We look among 13 crystals of space group P-3m1 for one whose maximum zone-centre phonon frequency without LO shift equals 120.8 cm⁻¹ to within 20.0 cm⁻¹. Each candidate in turn receives a PBEsol calculation in VASP. Previous calculations provide the bulk modulus of all candidates, and the following table summarizes them.

```
candidate  bulk modulus (GPa)
IrRu                    371.2
LuScAl2O6               199.5
CaPb2Sb2                 37.9
CaCd2Sb2                 45.1
TaNbC2                  302.5
Th2ZrO6                 211.4
CdAg2S2                  81.7
Ti2O3                    60.7
GeSn2S3                  64.5
Al3Pd2                  141.2
Sc2GaN3                 216.6
Cu3Pt2                  168.3
Co2Cu                   199.3
```

The choice of candidates draws on earlier results for crystals of space group P-3m1: within this group, a higher maximum zone-centre phonon frequency without LO shift mostly accompanies a higher bulk modulus. The search starts with Sc2GaN3. Its maximum zone-centre phonon frequency without LO shift is 647.0 cm⁻¹. Since the result exceeds the target, the next candidate has a lower bulk modulus. We take CaPb2Sb2 (37.9 GPa) and find 119.3 cm⁻¹. With this crystal the search reaches its goal. It takes two runs in all.